The strain along [1-100] under uniaxial stress at which the volume per atom of AlGa3InSb5 (R3m) reaches 29.26 Å³, within 0.04 Å³, is determined from calculations with LDA in SIESTA. The settings accessible to the calculations are restricted to -1.5, 0, +1.5 and +3 %.

Starting at 0 %, the calculation yields 29.34 Å³. Because stretching a crystal usually gives it more volume, and the current value is too high, the search was moved to −1.5 %. There, 29.12 Å³ was obtained. Neither −1.5 % nor 0 % gives a result within the tolerance of the target, although these neighbouring settings bracket 29.26 Å³. The closest result is that of 0 %, 29.34 Å³. By linear interpolation, the target would be reached at about −0.5 %.